## Adjusting pressure in TiSiO4 (F-43m) until the lattice parameter a matches the target

Using PBEsol in VASP, I vary the pressure until the lattice parameter a of TiSiO4 (F-43m) is 7.84 Å to within 0.01 Å. My runs have to be done at one of 0, 1.5, 3 and 6 GPa.

Starting at 6 GPa, I get 7.79 Å. So far the result is too low. I know that pressure usually shortens the lattice parameters, so the next setting to try was 1.5 GPa. It gave 7.87 Å. The linear estimate from the last two runs is about 3.2 GPa. I used 3 GPa, the closest setting, and got 7.84 Å. This is within tolerance, so the search ends after three runs.